Which of 10 crystals of space group Cm has a Young's modulus of 39.3 GPa, within 9.0 GPa? We calculate the Young's modulus with PET-MAD-S 1.6 in UPET 0.3.1, one candidate at a time.

Earlier calculations give the volume per atom of each candidate:

| candidate | volume per atom (Å³) |
|---|---|
| MgZnH3F | 9.9 |
| Cd10TeSe8S | 29.1 |
| WMoP3N | 13.5 |
| ZrHfTi2N4 | 10.8 |
| Al2GaIn2As5 | 24.9 |
| Ga5AsPN3 | 14.8 |
| Al2B4P5N | 12.8 |
| Li4Cu3Au3Ge2 | 16.1 |
| Mg3Zn2Cd4Se9 | 26.5 |
| MgZn3Cd2Hg2Se8 | 26.3 |

The choice follows a trend seen in earlier results for crystals of space group Cm. Those with a larger volume per atom mostly have a lower Young's modulus. The first candidate is Al2B4P5N, with a Young's modulus of 273.3 GPa. That is too high, so the next candidate has a larger volume per atom: Mg3Zn2Cd4Se9, at 26.5 Å³. It gives 50.1 GPa. The result exceeds the target. We move to a larger volume per atom and pick Cd10TeSe8S (29.1 Å³), which gives 40.9 GPa. This crystal is the one the search looks for, and the search ends after three runs.